Matching a required formation energy within crystals of space group R32

I ask which of 12 crystals of space group R32 has a formation energy of -1.5879 eV/atom, within 0.1000 eV/atom, and calculate the formation energy for one candidate at a time with PBEsol in GPAW.

For every candidate I already have the mean atomic mass, as the following table shows.

```
candidate	mean atomic mass (u)
Ni6Bi5Sb	126.57
Nb3Al2W3	110.53
GaAu5	175.76
YAlSe3	70.56
BaFe2SnO6	46.37
Ca6Ti2CoNiO12	29.36
AlIn3O6	46.74
Y2TiPbO6	52.89
W2MoN3	84.28
Pb5Sb	192.96
Mo3P2C	60.30
Au5As	176.63
```

I choose candidates with the help of earlier results for crystals of space group R32: in these, the mean atomic mass and the formation energy mostly rise together, so a higher mean atomic mass points to a higher formation energy. I start with Nb3Al2W3 and obtain -0.1228 eV/atom. The value exceeds the target. Next comes Ca6Ti2CoNiO12, with a lower mean atomic mass of 29.36 u, and it gives -2.6350 eV/atom. On a straight line through the last two results the target lies at a mean atomic mass of about 63.19 u, so I go to Mo3P2C, which comes nearest among the rest at 60.30 u. It yields -0.3999 eV/atom. From the last two results, a straight line points to a mean atomic mass of about 43.85 u. I take BaFe2SnO6, whose mean atomic mass of 46.37 u is the closest remaining, and get -1.5546 eV/atom. This crystal fits -1.5879 eV/atom, and it ends the search after four runs.